A crystal with a target density among crystals that contain sulfur

The question is which of 15 crystals that contain sulfur has a density of 3.96 g/cm³, within 0.20 g/cm³. The density is calculated with PBE in the unnamed plane-wave code, one candidate at a time. The candidates and their known mean atomic masses are as follows.

| candidate | structure | mean atomic mass (u) |
|---|---|---|
| Mg2PbSe2S | P-3m1 | 74 |
| Pb4Te2SeS | Pmmm | 149 |
| Ca4VPS8 | C2/m | 36 |
| Cd3Hg2Se2S3 | R3m | 99 |
| Al2HgS4 | P-42m | 55 |
| CdHg5SeS5 | Pm | 113 |
| AlGaInTe2S2 | Pm | 76 |
| SrGeS3 | R32 | 51 |
| Zn7CdTeSe3S4 | Pm | 66 |
| MgCd2Se2S | I-4m2 | 73 |
| MgZn2Cd2S5 | R3m | 54 |
| Pb4Te2SeS | P2/m | 149 |
| ZrTi6MoS16 | Immm | 41 |
| Pb7SeS6 | C2/m | 123 |
| Mg2ZnCd3Se5S | P3m1 | 73 |

Earlier results for crystals that contain sulfur point to a rule that holds for most of them: a higher mean atomic mass goes with a higher density. The candidates were picked on that basis. The first candidate is AlGaInTe2S2, with a density of 4.45 g/cm³. The value is too high, so a lower mean atomic mass is needed. MgCd2Se2S, at 73 u, gives 4.42 g/cm³. That is too high, so the next candidate has a lower mean atomic mass: Zn7CdTeSe3S4, at 66 u. It gives 4.74 g/cm³. Contrary to expectation from mean atomic mass, the result for Zn7CdTeSe3S4 lies further from the target. The search continues with another candidate. Since the value is too high, the next choice is SrGeS3, whose mean atomic mass is lower at 51 u. The result is 3.49 g/cm³. The linear estimate from the last two results is a mean atomic mass of about 57 u. The closest remaining candidate is Al2HgS4, at 55 u, giving 3.91 g/cm³. This is the crystal in question. The search is finished after five runs.